Screening of crystals of the CdI2 type for a target Fermi velocity

The question addressed is which of 8 crystals of the CdI2 type has a Fermi velocity of 11.62 ×10⁵ m/s, within 0.20 ×10⁵ m/s. The Fermi velocity is calculated one candidate at a time with LAK in VASP. Prior to these calculations, all structures were relaxed with PBEsol. The following table gives the mean atomic mass, already known, for each candidate.

<table>
<tr><th>candidate</th><th>mean atomic mass (u)</th></tr>
<tr><td>NbCo2</td><td>70.3</td></tr>
<tr><td>Ta2C</td><td>124.6</td></tr>
<tr><td>W2C</td><td>126.6</td></tr>
<tr><td>In2Au</td><td>142.2</td></tr>
<tr><td>V2C</td><td>38.0</td></tr>
<tr><td>VCo2</td><td>56.3</td></tr>
<tr><td>MnCo2</td><td>57.6</td></tr>
<tr><td>Nb2C</td><td>65.9</td></tr>
</table>

For crystals of the CdI2 type, it is known from earlier results that a higher mean atomic mass mostly goes with a higher Fermi velocity. Candidates are chosen with this in mind.

A first calculation was made for W2C, giving 7.28 ×10⁵ m/s.

Since the result was too low, In2Au was chosen next for its higher mean atomic mass of 142.2 u. A value of 11.69 ×10⁵ m/s was obtained.

Since this crystal meets the target, it is taken as the result of the search, which required two runs.